Density among crystals of space group P-6m2 that contain aluminium

Problem: which of 15 crystals of space group P-6m2 that contain aluminium has a density of 2.716 g/cm³, to within 0.300 g/cm³? We calculate the density with EAM in LAMMPS 22 Jul 2025, one candidate at a time. Below is the mean atomic mass of each candidate, known before the search starts.

```
candidate	mean atomic mass (u)
Al7Cu	31.55
MgAl7	26.65
AlCo2Ag	63.18
AlCo3	50.95
Al7Ag	37.09
AlCu7	58.98
TiAl	37.42
Al3Ag	47.20
Al3Cu5	49.83
TaAlW	130.59
AlCu3	54.41
AlAg	67.43
AlCo2Cu	52.10
AlNi3	50.77
Al3Cu3Pt2	82.72
```

Previous results for crystals of space group P-6m2 that contain aluminium indicate that the density is mostly higher when the mean atomic mass is higher. That helps us choose among the candidates.

For Al3Ag, the first crystal we calculate, the density is 4.658 g/cm³. The value exceeds the target, so MgAl7, with a lower mean atomic mass of 26.65 u, comes next and gives 2.534 g/cm³. This crystal matches the target of 2.716 g/cm³, and the search ends after two runs.